Find which of 11 crystals of space group Pmmm has a volume per atom within 0.20 Å³ of 11.19 Å³. Each candidate is calculated in turn, using PBE in Quantum ESPRESSO.

Each candidate's mean atomic mass is already available and is listed here.

```
candidate    mean atomic mass (u)
Sc2AlInN4                      36
NbCoRuMo                       87
CoNiPt2                       127
CoNiPdRu                       81
Sc3InN4                        38
TaZnB4                         48
HfAlB4                         41
TiTa2NbAl12                    52
FeNiPt2                       126
ZrTi2VSi4                      44
Hf2TiGeO8                      50
```

Among crystals of space group Pmmm, a higher mean atomic mass has mostly gone with a larger volume per atom in earlier results, and we use this to choose. Starting with TiTa2NbAl12, the calculated volume per atom is 15.94 Å³. Too high, so Sc2AlInN4 is tried next, with its lower mean atomic mass of 36 u. Result: 11.18 Å³. We have found the crystal matching 11.19 Å³, after two runs.